# Finding the strain along [010] under uniaxial stress at which Bi3Se4Br (C2/m) reaches a target uniaxial stress

To find the strain along [010] under uniaxial stress that brings the uniaxial stress of Bi3Se4Br (C2/m) to 0.36 GPa (tolerance 0.08 GPa), we ran a series of SevenNet-l3i5+D3(BJ) calculations in SevenNet 0.13.0. Only the settings -1.6, -0.8, +0.8 and +1.6 % are accessible in the present set of runs.

A first calculation at −1.6 % results in −0.77 GPa. At this stage the result was too low. It is known that more stretching needs more tensile stress, so −0.8 % was chosen next, giving −0.38 GPa. At +0.8 %, the setting closest to the linear estimate of +0.72 %, the result is 0.37 GPa. This lies within the tolerance, and the search for 0.36 GPa ended after three runs.